For Hf3SeS5 (single layer), the biaxial strain in its plane is varied until the maximum zone-centre phonon frequency without LO shift comes within 0.9 cm⁻¹ of 314.8 cm⁻¹, with each setting calculated in GPAW at the PBEsol level. Only the settings -0.75, 0, +0.75 and +1.5 % are available for runs.

Starting at 0 %, the first result is 322.0 cm⁻¹.
As the value exceeds the target and the direction of change is not yet known, a further run at -0.75 % is carried out. It yields 326.8 cm⁻¹.
To reverse the last change, which led away from the target, the next run is placed at +1.5 %. The result is 312.8 cm⁻¹.
With the target between the values found at 0 % and +1.5 %, the search continues at +0.75 %, where the result is 317.3 cm⁻¹.
The target of 314.8 cm⁻¹ is bracketed by the results for +0.75 % and +1.5 %, two adjacent settings, and no further setting can be tried. Since neither result is within the tolerance, the search is ended without a match. The closest result, 312.8 cm⁻¹, belongs to +1.5 %. Interpolating linearly gives about +1.17 % for the target.